### Which of the crystals of space group R-3m reaches a wanted density

Using MACE-MPA-0 in MACE, I calculate the density of 12 crystals of space group R-3m one at a time until one gives 5.0 g/cm³ within 0.2 g/cm³. The mean atomic mass of each candidate is already known and is listed below.

```
candidate   mean atomic mass (u)
Y2AlGa2N5                     41
ZrVH4                         24
Al4WC5                        35
Ni3IrSi8                      49
TaMoB2                        75
Zr5Al2C3                      55
Si5GeN8                       23
Fe3Bi3S8                      75
Si5PbN8                       33
Ca2N                          31
InFe2Co4Sb                    73
BaGeO3                        52
```

Earlier results for crystals of space group R-3m show that those with a higher mean atomic mass mostly have a higher density. I used this to choose among the candidates.

My first calculation is for Y2AlGa2N5 and gives 6.1 g/cm³. Too high, so next comes Si5PbN8 with a lower mean atomic mass of 33 u, giving 5.7 g/cm³. The result is too high. I move to a lower mean atomic mass and try ZrVH4 (24 u), which gives 5.1 g/cm³. It matches the target of 5.0 g/cm³, so the search ends with this crystal.